Which of 14 films that contain zinc reaches a work function of 4.45 eV within 0.05 eV? I address this with PBE calculations in VASP, one candidate after another. From earlier calculations, I have the following values of mean nearest-neighbour distance for the candidates.

| candidate | crystal structure | film | mean nearest-neighbour distance (Å) |
|---|---|---|---|
| ZnNi(110) | P4/mmm | 7.7 Å | 2.49 |
| ScZn3(0001) | P6_3/mmc | 6.6 Å | 2.76 |
| MnZn3(0001) | P6_3/mmc | 4.3 Å | 2.61 |
| MnZn2Ni3(110) | – | 12 Å, Mn at the surface | 2.50 |
| ZnIn2(101) | I4/mcm | 6.5 Å | 2.87 |
| ZnAu(110) | CsCl type | 6.7 Å | 2.75 |
| ZnIr2B2(101) | I4/mmm | 5.8 Å | 2.17 |
| Zr2Zn(101) | I4/mmm | 15.8 Å | 2.92 |
| ZnPt(110) | P4/mmm | 18.3 Å | 2.68 |
| ZnNiSn2(10-10) | P-3m1 | 11.0 Å | 2.57 |
| Zr10Zn3Cd2(100) | – | 8 Å, Cd at the surface | 2.95 |
| Zn2GaNi3(110) | P4/mmm | 5.9 Å | 2.45 |
| TiZn(110) | CsCl type | 8.8 Å | 2.74 |
| LiZn3(0001) | P6_3/mmc | 8.7 Å | 2.73 |

Since earlier results for films that contain zinc mostly pair a larger mean nearest-neighbour distance with a smaller work function, I use the mean nearest-neighbour distance to pick which candidate to try.

For the first candidate, Zn2GaNi3(110), the calculation gives 4.60 eV.

The result exceeds the target. I therefore choose MnZn2Ni3(110), whose mean nearest-neighbour distance is larger at 2.50 Å, and obtain 4.46 eV.

The value agrees with 4.45 eV within the tolerance, so this crystal is the answer to the search.